The aim is to find the biaxial strain in the (001) plane at which the density of MgGeN2 (Pna2_1) reaches 4.239 g/cm³, within 0.008 g/cm³. Calculations with PBEsol in VASP 6.6.1 answer this. Only the settings 0, +1, +2 and +3 % are accessible in the calculations.

At 0 %, the result is 4.407 g/cm³. The value obtained so far was too high. It is known that stretching a crystal usually lowers its density. The next run therefore used +2 %, on the side this points to. It gave 4.292 g/cm³. The last two runs suggest, by a linear estimate, a setting of about +2.9 %. The closest available one is +3 %. It gives 4.239 g/cm³. With this result, the target of 4.239 g/cm³ is met within the tolerance. The search is complete.

The complete set of runs is given below in the order of execution.

| strain (%) | density (g/cm³) |
|---|---|
| 0 | 4.407 |
| 2 | 4.292 |
| 3 | 4.239 |